For BaHf2PbO6 (Pmm2), we search for the share of O replaced by N that brings the maximum gap near the Fermi level to 2.10 eV, within 0.10 eV. Each run uses r2SCAN in VASP. Only the settings 0, 4.17, 8.33 and 16.67 % are available for a run, and the search stays within them.

At 4.17 %, the first calculation yields 2.50 eV. We need a second point, because the value is too high and one run does not show the way. At 16.67 % we get 1.44 eV. Drawing a straight line through the last two results, we expect the target at about 8.9 %. The closest setting we can use is 8.33 %, which yields 2.08 eV. With this value inside the tolerance, no further run is needed.

The table lists each of these runs in turn, from first to last.

```
share replaced (%)  max. gap near the Fermi level (eV)
4.17                                              2.50
16.67                                             1.44
8.33                                              2.08
```